**Search over thickness of a hydrogen-capped film with (100) faces for a target minimum direct gap in SiGe (Pmma)**

For SiGe (Pmma), the goal is a minimum direct gap of 1.53 eV within 0.05 eV, and the thickness of a hydrogen-capped film with (100) faces that gives it is sought through PBE calculations in GPAW. Runs are possible at 4, 5.9, 7.9 and 9.9 Å only, so the answer has to be one of these settings.

At 4 Å, the first run yields 2.16 eV. Starting at the edge of the range produced a result that was too high. The search therefore continues on the one remaining side with 7.9 Å, for which the calculation gives 1.30 eV. With the target bracketed by the runs at 4 Å and 7.9 Å, a setting in between, 5.9 Å, comes next and yields 1.56 eV. Here the target of 1.53 eV is met within the tolerance, after three runs in total.